The task is to find the biaxial strain in the (001) plane that brings the mean nearest-neighbour distance of BaZrO3 (cubic perovskite) to 2.221 Å, within 0.004 Å. Each run uses rigid-ion Morse in LAMMPS. Runs are possible at -3, -1.5, 0, +1.5 and +3 % only.

A first run at 0 % returns 2.272 Å. The value so far is too high. Since stretching a crystal usually moves its atoms apart, the search moves to -3 %, which gives 2.223 Å. This meets the target of 2.221 Å within the tolerance, so no further run follows.